### Screening of crystals that contain nitrogen for a target band gap

It is to be found which of 8 crystals that contain nitrogen reaches a band gap of 1.77 eV to within 0.07 eV. For this, PBE calculations in the unnamed plane-wave code are run on one candidate at a time.

Below, the candidates are listed together with their shortest interatomic distance, known from earlier calculations.

```
candidate        shortest distance (Å)
YN (rock salt)                   2.453
SbN (rock salt)                  2.491
GaN (P4_2/mnm)                   1.938
NbN (rock salt)                  2.211
InN (wurtzite)                   2.183
AlN (Pm-3n)                      1.899
ZrN (rock salt)                  2.298
GaN (wurtzite)                   1.967
```

In choosing candidates, use is made of earlier results for crystals that contain nitrogen, in which a smaller band gap was mostly found where the shortest interatomic distance was larger.

A first calculation was made for SbN, giving 0.00 eV.

To bring the result up, a candidate with a smaller shortest interatomic distance is needed. The next calculation is for InN, with a shortest interatomic distance of 2.183 Å, and gives 0.00 eV.

Since the result was too low, AlN was chosen next for its smaller shortest interatomic distance of 1.899 Å. A value of 2.64 eV was obtained.

A straight line through the last two results puts the target at a shortest interatomic distance of about 1.993 Å. Of the remaining candidates, GaN (wurtzite) comes nearest (1.967 Å), and it gave 1.71 eV.

Since this crystal meets the target, it is taken as the result of the search, which required four runs.